Among 12 crystals of space group R3m, I searched for one with a degree of spin polarisation near the Fermi level within 3 % of 62 %, calculating the candidates one at a time with r2SCAN in the unnamed code. Before the calculations, the crystal structures had been relaxed with PBE.

The table below gives the known mean atomic mass of every candidate.

| candidate | mean atomic mass (u) |
|---|---|
| GaInFeO4 | 43.48 |
| Ni2Pd2Pt3 | 130.78 |
| ErTlTeSe | 144.55 |
| Co3Cu2Pt3 | 111.14 |
| CrCd2FePt2 | 120.47 |
| Co3Ni2Pt3 | 109.93 |
| Co3Ni2Pd2 | 72.43 |
| Ti4CrFe2Ir | 68.42 |
| RuBiO3 | 71.61 |
| Fe2Co3Pt3 | 109.22 |
| MnGaInO4 | 43.35 |
| GaInCuO4 | 44.58 |

I relied on a trend seen in earlier results for crystals of space group R3m: where the mean atomic mass is higher, the degree of spin polarisation near the Fermi level mostly falls. I started with Co3Cu2Pt3, which gives 47 %. Since the result is too low, the next candidate has a lower mean atomic mass. I chose Co3Ni2Pt3 (109.93 u), which gives 63 %. This crystal meets the target of 62 %, and I ended the search here.